This page follows a search among 10 crystals of space group P31m for a formation energy of -0.4549 eV/atom, within 0.0700 eV/atom. Each candidate gets its own PBEsol calculation in CP2K.

The table lists the mean atomic mass of each candidate, which is already known.

| candidate | mean atomic mass (u) |
|---|---|
| ScAl2In3N6 | 44.0 |
| Sr3Al6InCd2Sb3 | 75.3 |
| Al3Ga3As5N | 56.6 |
| Ge18SnC5 | 61.9 |
| Sc5AlN6 | 28.0 |
| HfSn5C6 | 70.3 |
| Cr3Ag2TeSe5S | 77.2 |
| YSc3Al3In2N9 | 36.7 |
| Ga5InN6 | 45.6 |
| Sr3Al6In2CdSb3 | 75.5 |

The choice of candidates follows earlier results for crystals of space group P31m, in which those with a higher mean atomic mass mostly show a higher formation energy. We begin with ScAl2In3N6 and obtain a formation energy of -0.7177 eV/atom. Since the value is too low, we try Ga5InN6, which has a higher mean atomic mass (45.6 u). It gives -0.5026 eV/atom. So this crystal is the one we look for, found after two runs.